Using UPET with PET-OMat-S, we search for the strain along [11-20] under uniaxial stress that gives Ni3Sn2PCl (R3m) a volume per atom of 16.98 Å³, accepting any result within 0.01 Å³ of this value. Only the settings -2, -1, 0, +1 and +2 % are admissible in the runs, which means that the search proceeds over these values alone.

A first calculation at 0 % gives a value of 16.85 Å³. As the current result is too low and stretching a crystal usually gives it more volume, the search continues on the side this indicates, with +1 %. That run gives 16.91 Å³. Fitting a straight line to the last two results suggests a setting of about +2.2 %. The run at +2 %, which is closest to this estimate, gives 16.98 Å³. The result therefore agrees with the target of 16.98 Å³ within the tolerance, and no further runs are needed.

For reference, all runs are summarized below in the order in which they were made.

```
strain (%)  volume per atom (Å³)
0                          16.85
1                          16.91
2                          16.98
```